Adjusting strain along [001] under uniaxial stress to obtain a given mean nearest-neighbour distance for Fe2Ni9Pt (Cmmm)

The aim is to find, by calculation with MACE-MPA-0 in MACE, the strain along [001] under uniaxial stress for which the mean nearest-neighbour distance of Fe2Ni9Pt (Cmmm) equals 2.472 Å within 0.001 Å. Calculations are available at -1.5, 0, +1.5 and +3 % and at no other settings.

The first run, at 0 %, gives 2.482 Å. The value exceeds the target, but one run alone does not reveal which way the setting should change. A second run at +3 % gives 2.462 Å. A straight line through the last two runs reaches the target at about +1.5 %. The nearest available setting is +1.5 %, which gives 2.472 Å. This lies within the tolerance of the target, and the search ends after three runs.